For HfO2 (P4_2/nmc), the task is to tune the biaxial strain in the (001) plane until the minimum direct gap is 4.526 eV to within 0.030 eV. The calculations were done with optB88-vdW in CP2K 2026.2. Keep in mind that runs are only possible at 0, +1, +2 and +3 %, so the answer has to be one of those settings.

Starting at 0 %, the result is 4.963 eV. That first value was too high, and because it came from the setting at the edge of the range, there's just one direction left to try. +1 % came next and gave 4.774 eV. A straight line through the last two runs hits the target at about +2.3 %. The nearest setting available is +2 %, which gives 4.540 eV. That's within the tolerance, so the search is done.